### Picking one of the crystals that contain manganese by its mean nearest-neighbour distance

Using r2SCAN in VASP 6.6.1, the mean nearest-neighbour distance of 9 crystals that contain manganese is calculated one at a time until one comes to 2.533 Å, within 0.030 Å. The table below gives the known mean atomic mass of each candidate.

| candidate | mean atomic mass (u) |
|---|---|
| MnCrGa (I4mm) | 58.89 |
| MnPt2Sn (Heusler) | 140.95 |
| MnBe3Se4 (P-43m) | 49.73 |
| Mn3Sn (Fm-3m) | 70.88 |
| Ti3TaMn4 (C2/m) | 68.04 |
| Sr3Mn2O8 (R-3m) | 38.52 |
| MnCdTe2 (Cm) | 105.64 |
| LiMnO2 (Pmmn) | 23.47 |
| Mn6O (P-31m) | 49.38 |

Among crystals that contain manganese, a higher mean atomic mass has mostly gone with a larger mean nearest-neighbour distance in earlier results. That helped decide which candidate to try. The first calculation, for LiMnO2, gave 1.944 Å. Too low, so the search moved to a higher mean atomic mass. The next candidate, Mn3Sn with 70.88 u, gave 2.764 Å. From the two latest results, a straight line suggests a mean atomic mass of roughly 57.52 u. Among the remaining candidates, MnCrGa is closest with 58.89 u. Its result was 2.415 Å. A linear estimate from the last two results points to a mean atomic mass of about 62.94 u. I took Ti3TaMn4, the nearest of those left with 68.04 u, and got 2.568 Å. After four runs, the search has come up empty. Going by the results so far and the rule we used to steer it, the crystal we want should have a mean atomic mass between 58.89 u and 68.04 u, but none of the remaining candidates falls in that range. The closest we got was Ti3TaMn4, at 2.568 Å.